Among 12 crystals that contain iridium, one is sought with a density of 13.115 g/cm³, within 0.200 g/cm³. Since each density must be calculated with PET-MAD-S 1.6 in UPET, the candidates are taken one by one. Each candidate's mean atomic mass is available beforehand and is shown in the table.

| candidate | structure | mean atomic mass (u) |
|---|---|---|
| Ir3WO8 | C2/m | 74.0 |
| LiIn2Ir | Heusler | 107.2 |
| IrSi | Pnma | 110.2 |
| PdIrGe | P4/nmm | 123.8 |
| IrF3 | R-3c | 62.3 |
| La2Pd3IrSi4 | P4mm | 90.2 |
| La2Ga4Pd3Ir | P4mm | 106.8 |
| Nb6AuIr | Pm-3 | 118.3 |
| IrSi | P2_13 | 110.2 |
| FeIr3 | Cu3Au type | 158.1 |
| Ir2SiGe | P2_1 | 121.3 |
| InCuAgIr | Pmmm | 119.6 |

In earlier results for crystals that contain iridium, the mean atomic mass and the density mostly rise together: a higher mean atomic mass goes with a higher density. This is used to select the next candidate. The search opens with La2Pd3IrSi4. Its density is 8.241 g/cm³. Since the value lies below the target, PdIrGe follows, with its higher mean atomic mass of 123.8 u. It yields 13.079 g/cm³. This crystal is therefore the one that was sought, and the search ends here.